**Setting biaxial strain in the (0001) plane to obtain a target volume per atom for MgZn2O3 (P3m1)**

The question was which biaxial strain in the (0001) plane gave MgZn2O3 (P3m1) a volume per atom of 12.021 Å³, within 0.020 Å³. It was answered with calculations using PBEsol in VASP 6.6.1. Runs were possible only at the following settings: -2.4, -1.2, 0, +1.2 and +2.4 %.

The search began at 0 %, which gave 11.863 Å³. Because stretching a crystal usually gives it more volume, a result that was too low indicated which side to search next. The workflow ran +2.4 % and obtained 12.078 Å³. From the last two runs, a linear estimate placed the target near +1.8 %. The nearest available setting, +1.2 %, gave 11.986 Å³. The workflow stopped without success. Neither +1.2 % nor +2.4 %, adjacent among the available settings, gave a result within the tolerance, although the target of 12.021 Å³ lay between them. +1.2 % was the closer, giving 11.986 Å³. A linear estimate put the matching setting at about +1.7 %.

Each run from the steps above appears in the table below, listed in the order of execution.

<table>
<tr><th>strain (%)</th><th>volume per atom (Å³)</th></tr>
<tr><td>0</td><td>11.863</td></tr>
<tr><td>2.4</td><td>12.078</td></tr>
<tr><td>1.2</td><td>11.986</td></tr>
</table>